Among 10 films that contain magnesium, we look for one whose band gap is 0.9 eV, allowing 0.1 eV. Each candidate's band gap is calculated in turn using PBEsol in VASP.

The following table gives the mean nearest-neighbour distance of every candidate, as found in earlier calculations.

```
candidate        crystal structure    film  mean nearest-neighbour distance (Å)
MgInBr3(001)                  Pnma   7.6 Å                                2.713
MgAl2Cu(001)                  Cmcm  14.2 Å                                2.526
MgCdSeS(11-20)                 R3m   6.2 Å                                2.459
CaMgC2N4(010)                 C2/m   8.6 Å                                1.487
Mg5SeS4(11-20)                 R3m   8.1 Å                                2.400
MgSiAs2(110)                 I-42d  12.6 Å                                2.397
MgAg2(001)                    Cmcm   7.1 Å                                2.826
CaMg2(10-10)              P6_3/mmc   5.4 Å                                3.171
MgSiP2(010)                 Pna2_1  12.1 Å                                2.285
Mg6Te5Se(10-10)              P-3m1   7.1 Å                                2.660
```

Among films that contain magnesium, a larger mean nearest-neighbour distance has mostly gone together with a smaller band gap in earlier results. This trend, which we apply only within films that contain magnesium, guides our choice. MgAl2Cu(001) is calculated first, and its band gap is 0.0 eV. The result is too low, so we pick MgSiP2(010), which has a smaller mean nearest-neighbour distance of 2.285 Å. Its calculation gives 1.6 eV. A straight line through the last two results puts the target at a mean nearest-neighbour distance of about 2.390 Å. Of the candidates left, MgSiAs2(110) comes nearest with 2.397 Å, and it gives 0.9 eV. This is the crystal we were looking for, so the search ends here after three runs.